The question addressed here is what biaxial strain in the (0001) plane gives GaInSbP (P3m1) a maximum zone-centre phonon frequency without LO shift of 319.05 cm⁻¹, allowing a deviation of 0.80 cm⁻¹. It is answered by calculations with PBE in CP2K. Calculations are available only at -2.4, -1.2, 0 and +1.2 %.

A first calculation at 0 % gives a value of 313.50 cm⁻¹. A second run at −2.4 % is needed to find the direction, since the value so far is too low. It returns 325.71 cm⁻¹. A straight line through the last two runs reaches the target at about −1.1 %. The nearest available setting, −1.2 %, gives 319.28 cm⁻¹. With 319.28 cm⁻¹ at −1.2 %, the target of 319.05 cm⁻¹ is met after three runs.